## Search over thickness of a film with (11-20) faces for a prescribed minimum direct gap of BN (wurtzite)

At which thickness of a film with (11-20) faces does the minimum direct gap of BN (wurtzite) come to 4.21 eV within 0.01 eV? This was determined from a series of PBEsol calculations performed with VASP 6.6.1. All calculations used structures that had been relaxed beforehand with PBE. Runs are available at 3.8, 6.4, 8.9 and 11.5 Å and at no other settings.

We began at 3.8 Å, which yields 2.65 eV. Since the first run was made at an extreme setting and the value obtained was too low, the remaining settings all lie on one side. Of these, 8.9 Å is the next, and it gives 4.18 eV. This moves towards the target but does not reach it. Continuing in the same direction to 11.5 Å yields 4.21 eV. The search therefore ends at 11.5 Å, with 4.21 eV, after three runs.